**Finding the share of Ge replaced by Sn that gives Si3Ge3N8 (Cc) the wanted static permittivity**

In this exercise, the share of Ge replaced by Sn is varied until the static permittivity of Si3Ge3N8 (Cc) lies within 0.2 of 10.7. The static permittivity is calculated with r2SCAN in the unnamed code. Keep in mind that calculations are possible at 0, 33.3, 66.7, 83.3 and 100 % only.

Starting at 100 %, the result is 12.0.

Since the starting setting was an extreme one and its result came out too high, the search can only move in one direction. Trying 66.7 % gives 10.0.

Drawing a straight line through the last two results gives an estimate of about 78 %. We run at 83.3 %, the nearest available setting, and get 10.8.

The target of 10.7 is now met within the tolerance, and the search is complete.